The strain along [100] under uniaxial stress at which the volume per atom of AlIn3As4 (Cm) reaches 26.645 Å³, within 0.030 Å³, was determined by calculations with PET-MAD-S 1.6+D3(BJ) in UPET 0.3.1. Runs can only be carried out at the following settings: -2, -1, 0, +1 and +2 %.

At 0 %, the first run gave 26.516 Å³.

Because the result so far was too low and stretching a crystal usually gives it more volume, +1 % was chosen next. It gave 26.641 Å³.

With this result the target of 26.645 Å³ is reached within the tolerance, and the search was ended after two runs.